### Finding the strain along a shortest lattice vector under uniaxial stress that gives Bi2Te3 (single layer) a chosen electron affinity

Here the electron affinity of Bi2Te3 (single layer) should come out at 4.657 eV, within 0.010 eV. The unknown is the strain along a shortest lattice vector under uniaxial stress. We search for it with PBEsol runs in GPAW. Bear in mind that the runs are limited to 0, +1, +2 and +3 %.

At 0 %, the starting point, the value is 4.460 eV. The first setting was the outermost one available. Its value was too low. So the remaining choices all lie on one side. We try +1 % next and obtain 4.521 eV. Fit a straight line to the last two points. It meets the target at about +3.2 %. So the next run is at +3 %, the nearest setting, and gives 4.658 eV. This is within the tolerance, so the search ends.

Here are all the runs from this section, listed in the order they were made.

```
strain (%)  electron affinity (eV)
0                            4.460
1                            4.521
3                            4.658
```